Which share of Al replaced by Zn gives Al5Sb2P3 (I-4m2) the lattice parameter c I want

To find the share of Al replaced by Zn at which the lattice parameter c of Al5Sb2P3 (I-4m2) comes to 29.02 Å, give or take 0.07 Å, I did a series of PBEsol runs in VASP 6.6.1. I have 0, 4, 10 and 20 % to choose from when setting up runs, and nothing in between.

First run: 20 %, result 30.11 Å. Since the starting setting was already an extreme one and the result was too high, I could only move in one direction. The next run, with 10 %, gives 29.34 Å. The linear estimate from the last two points is about 5.8 %. I ran the closest available setting, 4 %, and got 29.00 Å. This lies within the tolerance, which ends the search after three runs.